Tuning the lattice parameter a of Ti3NbO8 (C2/m) by share of Ti replaced by Hf

This workflow looks for the share of Ti replaced by Hf that brings the lattice parameter a of Ti3NbO8 (C2/m) to 9.605 Å, allowing a deviation of 0.020 Å, and answers the question with PBE calculations in VASP 6.6.1. No runs can be made between the listed settings, which are 0, 33.3, 66.7 and 100 %.

The initial run is made at 0 % and returns 9.413 Å. With the starting setting at the edge of what is available and its result below the target, the search can only proceed in one direction. It moves to 33.3 %, where the calculation returns 9.494 Å.

From the last two points, a linear estimate places the target at roughly 79 %. The run at 66.7 %, the closest setting on offer, returns 9.599 Å. With this, the target of 9.605 Å is met within the tolerance, and no further runs are needed.